A minimum direct gap of 4.08 eV, within 0.10 eV, is sought among 12 crystals of space group Fm-3m that contain bromine. For this purpose, the candidates are calculated individually with VASP at the PBEsol level.

The formation energy of each candidate, known from earlier calculations, is listed in the following table.

<table>
<tr><th>candidate</th><th>formation energy (eV/atom)</th></tr>
<tr><td>K3LaBr6</td><td>-1.8761</td></tr>
<tr><td>K2SeBr6</td><td>-1.0556</td></tr>
<tr><td>Cs2CdPbBr6</td><td>-1.3934</td></tr>
<tr><td>Cs3LuBr6</td><td>-1.9351</td></tr>
<tr><td>Cs2SnBr6</td><td>-1.4149</td></tr>
<tr><td>Li3YBr6</td><td>-1.5656</td></tr>
<tr><td>Rb2SnBr6</td><td>-1.3623</td></tr>
<tr><td>KBa2BrO6</td><td>-1.5057</td></tr>
<tr><td>Cs3ScBr6</td><td>-1.9022</td></tr>
<tr><td>K2SnBr6</td><td>-1.3216</td></tr>
<tr><td>Li6Br3N</td><td>-1.1372</td></tr>
<tr><td>Cs3LaBr6</td><td>-1.9633</td></tr>
</table>

For crystals of space group Fm-3m that contain bromine, a higher formation energy has been found in earlier results to go mostly with a smaller minimum direct gap, and the selection was guided accordingly.

The search is started with K3LaBr6, which gives 3.77 eV. A crystal with a lower formation energy is required because the result lies below the target. Cs3LaBr6, with a formation energy of -1.9633 eV/atom, is calculated next and gives 4.06 eV. This crystal is thus the one sought, and no further candidates were calculated. In total, two runs were made.